**A screen of crystals of space group P2 for a chosen mean nearest-neighbour distance**

Among 11 crystals of space group P2, one with a mean nearest-neighbour distance of 1.9870 Å, within 0.0300 Å, was searched for by calculating candidates one by one with SevenNet-0+D3(BJ) in SevenNet.

The mean atomic mass of each candidate is already known and listed below.

| candidate | mean atomic mass (u) |
|---|---|
| GePbCO6 | 43.1 |
| ZrSiO4 | 30.6 |
| ZrHfI8 | 128.5 |
| TiSiO4 | 23.3 |
| TiSiCO6 | 20.4 |
| ZrTiCl8 | 42.3 |
| SiSnCO6 | 28.3 |
| Y2TaNbO8 | 48.3 |
| HfSiO4 | 45.1 |
| HfSnCl8 | 58.1 |
| YScTaNbO8 | 44.6 |

The choice of the next candidate was based on earlier results for crystals of space group P2, in which a higher mean atomic mass mostly accompanies a larger mean nearest-neighbour distance. For HfSiO4, the first candidate, the calculated mean nearest-neighbour distance is 1.7137 Å. With the value below the target, we turned to HfSnCl8, whose mean atomic mass is higher at 58.1 u, giving 2.3952 Å. Assuming a linear relation between the last two points, the target corresponds to a mean atomic mass of roughly 50.3 u. Among the candidates left, Y2TaNbO8 is closest at 48.3 u, and it yields 1.9867 Å. Accordingly, this is the crystal being sought, found after three runs.